Target: a uniaxial stress of 0.98 GPa for Bi6Te5Se (P3m1), within 0.10 GPa. Setting varied: strain along [1-100] under uniaxial stress. Each run is calculated with PBE+D3(BJ) in VASP 6.6.1. Calculations can be performed at -2, -1, +1 and +2 % only.

The initial run is made at -1 % and gives -0.45 GPa. The result is too low, and because more stretching needs more tensile stress, the search moves to +2 %. This run gives 1.01 GPa.

With this result inside the tolerance, the workflow finishes after two runs. Interpolation between the runs places the exact value of 0.98 GPa at about +1.94 %.